Locating the biaxial strain in the (001) plane at which Si4GeSnO12 (C2) reaches the wanted volume per atom

Goal: find the biaxial strain in the (001) plane at which the volume per atom of Si4GeSnO12 (C2) reaches 13.553 Å³, within 0.030 Å³. We run rigid-ion Morse calculations in LAMMPS 22 Jul 2025. The setup allows runs at -2.4, -1.6, -0.8 and 0 % and at no other settings.

We begin with 0 %, which yields 14.146 Å³. The current value is too high. Because stretching a crystal usually gives it more volume, the search continues with -0.8 % and gets 13.946 Å³.

From the last two runs a straight line gives roughly -2.37 %. We take -2.4 % as the nearest setting. Result: 13.552 Å³. The result falls within the tolerance, and the search ends.

All runs so far appear here in order:

```
strain (%)  volume per atom (Å³)
0                         14.146
-0.8                      13.946
-2.4                      13.552
```